Finding a crystal with a chosen mean nearest-neighbour distance among crystals of three elements

We calculate the mean nearest-neighbour distance of 13 crystals of three elements one by one with LDA in CP2K until one reaches 2.72 Å within 0.02 Å. The mean atomic mass of each candidate is already known and appears in the following table.

| candidate | mean atomic mass (u) |
|---|---|
| V2GeC (P6_3/mmc) | 46.63 |
| CdSiP2 (P3m1) | 50.61 |
| Mg4P2Se (P4/mmm) | 34.02 |
| Ga2BrN (P-6m2) | 58.34 |
| ScInN2 (P4/mmm) | 46.95 |
| AlGa7Sb8 (Pmm2) | 93.07 |
| Al2InN3 (Immm) | 35.13 |
| AlB3As4 (P-43m) | 44.89 |
| Cd5Te4S (R3m) | 110.45 |
| RbGaO2 (Fd-3m) | 46.80 |
| Al2PN (P-4m2) | 24.74 |
| Y2InN3 (P-3m1) | 55.78 |
| ZnSiO3 (Ibam) | 28.29 |

The choice follows a trend from earlier results for crystals of three elements: where the mean atomic mass is higher, the mean nearest-neighbour distance is mostly larger as well.

The first candidate is Y2InN3, and its mean nearest-neighbour distance comes out as 2.37 Å. Since the result is too low, the next candidate has a higher mean atomic mass. We choose AlGa7Sb8 (93.07 u) and obtain 2.62 Å. A linear estimate from the last two results places the target near a mean atomic mass of 107.99 u. The nearest remaining candidate is Cd5Te4S (110.45 u), which yields 2.71 Å. The value lies within the tolerance, so this is the crystal in question and no further candidates need checking.